Calculations with PET-OMAD-S in UPET are used to find the pressure at which HfWO5 (I4mm) has a volume per atom of 18.32 Å³. A deviation of up to 0.10 Å³ is accepted. Only 0, 4, 8 and 12 GPa are possible as settings for the runs.

The search starts at 0 GPa. The result is 19.17 Å³.
So far the result is too high. It is known that pressure lowers the volume per atom. This points to 8 GPa as the next setting, which gives 18.00 Å³.
A straight line through the last two points crosses the target at about 5.8 GPa. Of the available settings, 4 GPa is nearest. It gives 18.60 Å³.
The search ends without a match. Between 4 GPa and 8 GPa, two adjacent settings, the result passes 18.32 Å³, yet neither lands within the tolerance. 4 GPa comes closest, giving 18.60 Å³. Interpolating linearly between them gives a setting of about 5.9 GPa.